### Finding the share of Ta replaced by Bi at which Ta2O5 (Cmmm) reaches a target maximum gap near the Fermi level

We look for the share of Ta replaced by Bi that brings the maximum gap near the Fermi level of Ta2O5 (Cmmm) to 0.960 eV (tolerance 0.060 eV), using PBEsol in the unnamed plane-wave code. Runs are possible only at 0, 8.33, 12.5 and 25 %.

A run at 0 % opens the search with 2.163 eV. The first run sits at an end of the available range, and its value is too high. This leaves settings on one side only. The next run uses 8.33 % and gives 1.602 eV. A straight line through the last two results puts the target at roughly 17.9 %. At 12.5 %, the nearest setting available, the value is 1.108 eV. The result moves closer but still misses the target. A run further on, at 25 %, gives 0.928 eV. This meets the target of 0.960 eV within the tolerance, and the search stops. The runs, interpolated, place exactly 0.960 eV at roughly 22.78 %.